## Searching crystals that contain sulfur for a target elastic constant C11

Which of 11 crystals that contain sulfur has an elastic constant C11 of 98 GPa, within 2 GPa? We calculate the elastic constant C11 with PET-OMat-S in UPET 0.3.1, one candidate at a time. The table lists the volume per atom of every candidate, taken from earlier calculations.

| candidate | structure | volume per atom (Å³) |
|---|---|---|
| Cs2BaHfS4 | P-3m1 | 31.16 |
| Zn3SeS2 | I-4m2 | 21.30 |
| LiTiS2 | R-3m | 16.06 |
| Mg2Hg4SeS5 | P3m1 | 26.29 |
| MgZn2Cd3S6 | P3m1 | 23.61 |
| CdCuS2 | P-4m2 | 21.57 |
| CuBS2 | R3m | 14.76 |
| LiLu4ScS8 | F-43m | 23.81 |
| Cd5Te2S3 | I-4m2 | 29.91 |
| Ni4GeS8 | F-43m | 17.54 |
| Mn4GeS8 | F-43m | 16.39 |

The choice follows a trend seen in earlier results for crystals that contain sulfur. Those with a larger volume per atom mostly have a lower elastic constant C11.

The search begins with Zn3SeS2, whose elastic constant C11 is 115 GPa. The value is too high. Next comes LiLu4ScS8, with a larger volume per atom of 23.81 Å³, and it gives 76 GPa. By a straight line through the last two results, the target lies near a volume per atom of 22.39 Å³. Closest among those left is CdCuS2 with 21.57 Å³, and it gives 94 GPa. After three runs, no candidate remains in the expected range. Judging by the results and the rule behind the search, the wanted crystal should have a volume per atom between 21.30 Å³ and 21.57 Å³. No untried crystal lies there. The closest result comes from CdCuS2, with 94 GPa.